The question is at which pressure the density of TiAl (P4/mmm) reaches 4.16 g/cm³, within 0.01 g/cm³. I approached it with PBEsol calculations in the unnamed plane-wave code. Runs are possible at 0, 2, 4, 6 and 8 GPa and at no other settings.

At 0 GPa, the calculation gives 3.94 g/cm³. At this point the result is too low. It is known that pressure raises the density, so the search moves to 4 GPa. This gives 4.06 g/cm³. Linearly, the target would be reached at about 7.3 GPa. The nearest setting available is 8 GPa, and it yields 4.18 g/cm³. The target lies between the results at 4 GPa and 8 GPa, so the next run was at 6 GPa, between the two. It gave 4.12 g/cm³. This concludes the search without success. The results for 6 GPa and 8 GPa lie on either side of the target of 4.16 g/cm³, and no setting exists between them, but both miss the tolerance. Closest is 8 GPa, which gives 4.18 g/cm³. Linear interpolation puts the target at approximately 7.3 GPa.